Target: a volume per atom of 15.6 Å³ for NaSbF6 (Fm-3m), within 0.1 Å³. The setting varied is pressure, and the volume per atom is calculated with r2SCAN using GPAW 26.7.0. Only the following settings can be checked: 0, 1.5, 3 and 6 GPa.

A first calculation at 1.5 GPa returns 17.1 Å³. The value so far is too high. Since pressure lowers the volume per atom, the next run moves to 3 GPa, which gives 16.5 Å³.

From the last two points, a linear estimate places the target at about 5.2 GPa. The run at 6 GPa, the closest setting, returns 15.6 Å³. With 15.6 Å³ at 6 GPa, the target is reached in three runs.